Among 12 crystals of two elements, one with a density of 2.29 g/cm³, within 0.50 g/cm³, was to be found. Candidates were calculated one at a time with r2SCAN+D3(BJ) in VASP.

For each candidate, the mean atomic mass, which was known beforehand, is given in the following table.

\begin{tabular}{lr}
\hline
candidate & mean atomic mass (u) \\
\hline
InSe (CsCl type) & 96.9 \\
YSe (rock salt) & 83.9 \\
RbCl (rock salt) & 60.5 \\
BeS (zinc blende) & 20.5 \\
InPd (rock salt) & 110.6 \\
TiAs (zinc blende) & 61.4 \\
TaN (zinc blende) & 97.5 \\
AlPt (P2\_13) & 111.0 \\
BaNa (CsCl type) & 80.2 \\
HgTe (zinc blende) & 164.1 \\
ZnAu (CsCl type) & 131.2 \\
PtB (rock salt) & 102.9 \\
\hline
\end{tabular}

The candidates were chosen with the help of earlier results for crystals of two elements, in which a higher mean atomic mass mostly goes together with a higher density. For InPd, the first candidate, the density came out as 9.28 g/cm³. Too high a result was obtained, and the next candidate, RbCl, was picked for its lower mean atomic mass of 60.5 u. Its result is 2.86 g/cm³. To bring the result down, BeS was taken next, as its mean atomic mass of 20.5 u is lower. It gave 2.39 g/cm³. The tolerance is met, so this is the crystal that was being looked for.